Here the search runs over 8 crystals of space group C2/m. The aim is a formation energy of -1.69 eV/atom, within 0.07 eV/atom, and each candidate is calculated separately with PBE in GPAW.

Earlier calculations give the mean nearest-neighbour distance of every candidate. These values are collected in the following table.

```
candidate  mean nearest-neighbour distance (Å)
Al5Ni                                     2.67
SiGe3O8                                   1.85
RhRu                                      2.68
Si3Ge2                                    2.40
W3Si4Ge2                                  2.63
Si3CO8                                    1.66
TiInN2                                    2.16
Cr2CuS4                                   2.32
```

Within crystals of space group C2/m, earlier results show a larger mean nearest-neighbour distance mostly paired with a higher formation energy, and this is what guides the choice here. The first candidate is Cr2CuS4, whose formation energy comes out as -0.52 eV/atom. The result lies above the target. We therefore turn to a crystal with a smaller mean nearest-neighbour distance, namely Si3CO8 (1.66 Å), and obtain -1.65 eV/atom. Its result lies within the tolerance of the target, so this is the crystal sought, found after two runs.